**Locating the biaxial strain in the (100) plane at which NiPt2IrSi4 (Pm) attains a given density**

Using MACE with MACE-MPA-0, we determine the biaxial strain in the (100) plane at which the density of NiPt2IrSi4 (Pm) comes to 10.796 g/cm³, allowing a tolerance of 0.020 g/cm³. Runs are limited to -0.75, 0, +0.75 and +1.5 %, and no intermediate settings are available.

We begin at 0 %, which gives 10.900 g/cm³. So far the value is too high. It is known that stretching a crystal usually lowers its density. The search therefore moves to +1.5 %, which gives 10.695 g/cm³. The last two results define a straight line that meets the target at about +0.76 %. At +0.75 %, the nearest setting available, the value is 10.799 g/cm³. The result is within the tolerance of the target value, so no further runs are needed.